## Screening crystals of space group Pmmm for a target Debye temperature

Using PET-OMat-S in UPET, we calculate the Debye temperature of one candidate after another from 17 crystals of space group Pmmm until one comes within 20.0 K of 472.6 K.

For each candidate we already know the mean atomic mass, as listed below.

```
candidate    mean atomic mass (u)
Mg3CdTe2Se2                    75
VNi4Mo                         64
MnFePt2                       125
HfTi2V2Si3                     58
Pb4TeSe2S                     143
NiIrW2                        155
Sc3AlN4                        27
AlCoNiPt                       85
Ta3Si5                         85
Fe2Ni2Pt3Ir                   126
CdPb3Te3Se                    149
Co2CuPt                        94
Cr3NiC4                        33
NbCoRuMo                       87
MnNiPdPt                      104
NbCoNiRu                       78
TaNbMo2                       116
```

Within crystals of space group Pmmm, earlier calculations suggest that a higher mean atomic mass usually comes with a lower Debye temperature. That tendency guides which candidate is tried next.

First, NbCoRuMo is calculated, giving 364.0 K. The result is below the target. We therefore move to a lower mean atomic mass and take VNi4Mo (64 u), which gives 466.9 K. This crystal is therefore the one we were looking for, and no further candidates need checking.